Using VASP with PBE+D3(BJ), we go through 13 crystals of space group R3m, one at a time, to find a density of 6.580 g/cm³ within 0.200 g/cm³.

We already have the mean atomic mass for all candidates, as listed below.

| candidate | mean atomic mass (u) |
|---|---|
| Mg2SbI | 74.3 |
| GaTlGe2Te2 | 112.4 |
| NbW3Te4S4 | 106.9 |
| Y4Te3S3 | 83.5 |
| ZnSnSe2 | 85.5 |
| NiPtTe2 | 127.2 |
| GaIn3Se2S2 | 79.5 |
| LiAsO3 | 26.0 |
| ScAuTeS | 100.4 |
| RbKSeBr3Cl3 | 61.1 |
| NbSbF | 77.9 |
| Sb3AsTe4Se2 | 110.9 |
| InAuNF | 86.2 |

In earlier results for crystals of space group R3m, mean atomic mass and density mostly rise together: a higher mean atomic mass tends to mean a higher density. First up is ZnSnSe2. Its density is 5.282 g/cm³. That is too low, so the next candidate should have a higher mean atomic mass: NbW3Te4S4, with 106.9 u. It gives 8.539 g/cm³. Drawing a straight line through the two latest results suggests a mean atomic mass of about 94.0 u. The closest remaining candidate is ScAuTeS (100.4 u), which gives 6.451 g/cm³. That matches the target of 6.580 g/cm³, so this is the crystal we were looking for, found after three runs.